Using mBJ in VASP, I calculate the minimum direct gap of 10 crystals that contain magnesium one by one until one comes to 5.5 eV, within 0.1 eV. The crystal structures come from an earlier relaxation with PBEsol.

I list the known mean atomic mass for each candidate here.

| candidate | mean atomic mass (u) |
|---|---|
| MgZnO2 (P-6m2) | 30 |
| MgGeSeS (R3m) | 52 |
| MgScGaO4 (R3m) | 29 |
| Mg2ZnCdO4 (P4mm) | 36 |
| MgGa2GeN4 (Pmm2) | 37 |
| Mg2GeSnO4 (Cm) | 38 |
| MgTiO3 (R-3c) | 24 |
| BaMg2As2 (P-3m1) | 67 |
| Mg2Zn3O5 (R3m) | 32 |
| MgF2 (rutile) | 21 |

For crystals that contain magnesium, a higher mean atomic mass has mostly gone with a smaller minimum direct gap in earlier results, and this guides my choice.

Starting with Mg2Zn3O5, I find 3.0 eV. Too low. The next candidate should have a lower mean atomic mass, so I pick MgF2 (21 u), which gives 10.8 eV. A straight line through the last two results puts the target at a mean atomic mass of about 28 u. Of the candidates left, MgScGaO4 comes nearest (29 u), and it gives 5.4 eV. That fits 5.5 eV within the tolerance, and the search ends after three runs.